This part looks for a crystal among 11 crystals that contain phosphorus whose volume per atom is 13.2 Å³, with a tolerance of 0.7 Å³. Candidates are calculated one after the other with PBEsol, using CP2K.

The table below lists the known mean atomic mass for each of the candidates.

```
candidate           mean atomic mass (u)
AlInSbP (R3m)                       73.6
K2BaMgP2O8 (P-3m1)                  30.7
Al2In3P5 (I-4m2)                    55.3
GeSnPCl (R3m)                       64.4
V2PC (P6_3/mmc)                     36.2
In5As4P (Imm2)                      90.5
KPTeH2O3 (Cm)                       31.0
In3SbPN (P3m1)                      85.2
Na2Ta2P3Cl3 (Amm2)                  60.7
GaIn2AsP2 (P3m1)                    72.7
AlPN2 (R3m)                         21.5
```

For crystals that contain phosphorus, previous calculations suggest that a higher mean atomic mass usually goes together with a larger volume per atom. The search made use of this trend. For the first candidate, AlPN2, the calculated volume per atom is 10.5 Å³. Since the result is below the target, a crystal with a higher mean atomic mass is chosen next. This is KPTeH2O3, whose mean atomic mass is 31.0 u, and it gives 16.4 Å³. The last two results give a straight line. The target lies at a mean atomic mass of about 25.8 u. Of the candidates left, K2BaMgP2O8 is closest (30.7 u). It gives 13.4 Å³. This is within the tolerance of the target, so this crystal is the one that was looked for.